The search is among 16 crystals that contain tungsten. The target is an effective hole mass of 0.635 mₑ, within 0.020 mₑ. Calculations are made singly, with r2SCAN+D3(BJ) in GPAW.

Values of band gap from earlier calculations are available for all candidates. They are shown here.

```
candidate,band gap (eV)
WMo3S8 (Pmm2),0.976
W3MoTe2SeS5 (Pm),0.805
W4TeSe3S4 (Pm),0.829
WMo3Se4S4 (P3m1),0.600
WMoSe3S (Pm),0.964
W4TeSe4S3 (Cm),0.975
WS2 (P6_3/mmc),1.117
W4Se3S5 (Pm),1.052
W2Mo2SeS7 (Pm),0.958
W2Mo2Se7S (Pm),0.990
W2MoSe3S3 (Cm),1.100
W3TeSe2S3 (Cm),0.888
W3MoTe3SeS4 (Pm),0.733
WMoSe4 (P-6m2),0.998
WMoTe2Se2 (Pm),0.893
W3MoTe2Se5S (Pm),0.817
```

Earlier results for crystals that contain tungsten show that those with a larger band gap mostly have a smaller effective hole mass. This is used to guide the choice.

The search begins with WMo3S8. It gives 0.717 mₑ. This is too high. So a crystal with a larger band gap is taken next: W4Se3S5, with 1.052 eV. It gives 0.717 mₑ. The result is too high. A larger band gap is therefore sought. WS2 is chosen (1.117 eV), and it gives 0.642 mₑ. This crystal is accordingly the one looked for, and no further crystals are examined.